Biaxial strain in the (0001) plane and the band gap of AlGaSbP (R3m)

Calculations with B3LYP, performed in VASP 6.6.1, are used to determine the biaxial strain in the (0001) plane at which AlGaSbP (R3m) attains a band gap of 1.377 eV, within 0.008 eV. These calculations used structures relaxed in advance with PBE. The admissible settings for a run are limited to -1, 0, +1 and +2 %.

The initial run is made at -1 % and gives 1.412 eV. At the limit of the range the value obtained was higher than required. The search therefore moves inward to +1 %, for which the calculation gives 1.319 eV.

Drawing a straight line through the two latest results gives about -0.2 % for the target. The run is made at 0 %, the nearest available setting, and yields 1.380 eV. This result lies within the tolerance, and the search ended.